This entry follows a search through 10 crystals of two elements for a band gap of 2.17 eV, within 0.09 eV. Each candidate is calculated in turn with r2SCAN, using the unnamed code. The crystal structures were relaxed with rVV10 before these calculations. The mean atomic mass is already known for every candidate and is listed below.

| candidate | mean atomic mass (u) |
|---|---|
| Sn2C3 (R3m) | 54.69 |
| SnO (Pmn2_1) | 67.35 |
| PdTe2 (Pbca) | 120.54 |
| AlN (P6_3/mmc) | 20.49 |
| MoO3 (P2_1/m) | 35.99 |
| Sn2S3 (Pnma) | 66.72 |
| BAs (Fmm2) | 42.87 |
| SnO (P4/nmm) | 67.35 |
| GeTe (zinc blende) | 100.11 |
| WTe2 (Pa-3) | 146.35 |

Earlier results for crystals of two elements show that those with a higher mean atomic mass mostly have a smaller band gap. This helps decide which candidate to try next. Starting with AlN, we get 2.29 eV. Since that is too high, we pick MoO3, whose mean atomic mass is higher at 35.99 u. Its result is 2.15 eV. That matches the target of 2.17 eV, so the search ends here.